At what biaxial strain in the plane normal to [111] does Al2Au (Fm-3m) get a pressure of −1.0 GPa, within 0.2 GPa? Calculations with PBEsol in the unnamed code answer that. Runs were only possible at -2.5, -2.08, -0.83, +0.42, +0.83, +1.25, +1.67 and +2.08 %, so the answer is limited to those points.

I began at −0.83 % and got 1.1 GPa. So far the result is too high, and stretching a crystal lowers the pressure in it. That points to +1.25 %, and running it gave −1.6 GPa. Linearly, the last two runs point to about +0.79 %. I used +0.83 %, the nearest setting, and got −1.1 GPa. With that, the target is met within tolerance and no further runs are needed.